Setting the minimum direct gap of CdSiGeSnO7 (P1) through the choice of strain along [010] under uniaxial stress

We seek the strain along [010] under uniaxial stress at which the minimum direct gap of CdSiGeSnO7 (P1) reaches 3.194 eV within 0.006 eV, using calculations with r2SCAN in GPAW. Runs exist for -2.4, -1.2, 0, +1.2 and +2.4 % and for no other setting.

We start at −2.4 %, which gives 3.306 eV. The value from the first run, made at an extreme setting, exceeds the target. The search therefore moves to the settings on one side, starting with 0 %, which gives 3.265 eV.

Since the last step fell short, the run at +1.2 %, further in the same direction, follows and gives 3.233 eV. A linear estimate from the last two runs puts the target at about +2.7 %. The nearest setting available is +2.4 %, which gives 3.193 eV. The target of 3.194 eV is thus met within tolerance, after four runs.